Among 11 films that contain antimony, one with a surface energy of 0.64 J/m², within 0.04 J/m², was sought. Candidates were calculated one after another with SevenNet-l3i5 in SevenNet. Each candidate's mean nearest-neighbour distance, as obtained in earlier calculations, is given in the following table.

| candidate | crystal structure | film | mean nearest-neighbour distance (Å) |
|---|---|---|---|
| Zr2Co2SbP(11-20) | R3m | 8.3 Å | 2.471 |
| CoSbS(001) | P2_13 | 5.8 Å | 2.321 |
| In6SbAs3P2(10-10) | P31m | 12.9 Å | 2.623 |
| TiFeSb4(100) | I422 | 10.0 Å | 2.649 |
| AlGaSbAs(11-20) | P3m1 | 8.4 Å | 2.510 |
| Ga2InSb2As(11-20) | P3m1 | 6.6 Å | 2.600 |
| In3Sb2As(11-20) | P3m1 | 4.5 Å | 2.757 |
| NiSb2(010) | Pnnm | 12.7 Å | 2.538 |
| AuSn2Sb2(010) | Aea2 | 13.1 Å | 2.803 |
| GaInSbAs(11-20) | P3m1 | 4.4 Å | 2.540 |
| Sb3N5(001) | Cmcm | 15.6 Å | 2.058 |

Earlier data on films that contain antimony linked a larger mean nearest-neighbour distance with a lower surface energy in most cases. This relation, limited to films that contain antimony, directed the search.

1. The first candidate was In6SbAs3P2(10-10), with a calculated surface energy of 0.46 J/m².
2. Below target, so the search moved to a smaller mean nearest-neighbour distance: NiSb2(010) (2.538 Å) gave 0.63 J/m².

This crystal met the target, so the search stopped here.